Which of the crystals of space group P2_1/c has the wanted effective hole mass

Among 8 crystals of space group P2_1/c, find one with an effective hole mass of 2.02 mₑ to within 0.05 mₑ. Each candidate needs its own PBEsol calculation in VASP.

From earlier calculations we have the minimum direct gap of all candidates. The table lists them.

```
candidate  minimum direct gap (eV)
HfGeO4                       2.609
NbAlO4                       2.217
Au2BiS3                      0.733
MgSc2GeO6                    4.420
BeAgN                        1.310
CsInS3                       2.053
BaSnO2                       1.461
MgNb2O6                      3.284
```

We use a rule from earlier results for crystals of space group P2_1/c. A larger minimum direct gap usually comes with a larger effective hole mass. This guides the choice.

BaSnO2 comes first. Its effective hole mass is 0.77 mₑ.

The result is below the target. We move to MgNb2O6, with a larger minimum direct gap of 3.284 eV. Its result is 3.33 mₑ.

A straight line through the last two results puts the target at a minimum direct gap of about 2.351 eV. Of the candidates left, NbAlO4 comes nearest, at 2.217 eV, and it gave 1.58 mₑ.

The last two results, joined by a straight line, point to a minimum direct gap of roughly 2.485 eV. Next: HfGeO4 (2.609 eV), result 1.80 mₑ.

Consider where the search has led. The rule we followed, together with the results, puts the minimum direct gap of the wanted crystal between 2.609 eV and 3.284 eV. We have no untried candidate in that range, so the search stops. Of all the results, that of HfGeO4 came nearest, at 1.80 mₑ.